For ZrSiC2 (R3m), the aim is a mean nearest-neighbour distance of 1.9830 Å, within 0.0010 Å, and the strain along [0001] under uniaxial stress needed for it is sought through calculations with WC in GPAW 26.7.0. Runs could be performed at 0, +0.75, +1.5 and +2.25 % and at no other settings.

Starting at 0 %, the value obtained is 1.9713 Å. Here the value was too low, and stretching a crystal usually moves its atoms apart. The next setting chosen on that basis was +1.5 %, giving 1.9811 Å.

The last step went the right way but not far enough, so the next run is at +2.25 %, further on. It gives 1.9864 Å. No setting met the target. The neighbouring settings +1.5 % and +2.25 % bracket the target of 1.9830 Å, but neither result falls within the tolerance. The closer of the two is +1.5 %, with 1.9811 Å, and a straight line between the two results reaches the target at about +1.77 %.

Below, each of the runs described in this section is listed in the order in which it was made.

```
strain (%)  mean nearest-neighbour distance (Å)
0                                        1.9713
1.5                                      1.9811
2.25                                     1.9864
```